# Finding the pressure that gives LuYGaN3 (Imm2) the wanted change in volume per atom

My target is a change in volume per atom of -1.63 % for LuYGaN3 (Imm2), with a tolerance of 0.20 %. I vary the pressure and calculate each setting with PBE in VASP. For this question I am limited to the settings 3, 6, 9 and 12 GPa, and I cannot place runs between them.

My first calculation was at 6 GPa. The result is -3.30 %. That is too low, but from one run I cannot yet say which way the setting should change. A second run at 3 GPa gives -1.72 %. With that, the target of -1.63 % is met within the tolerance, after two runs in total.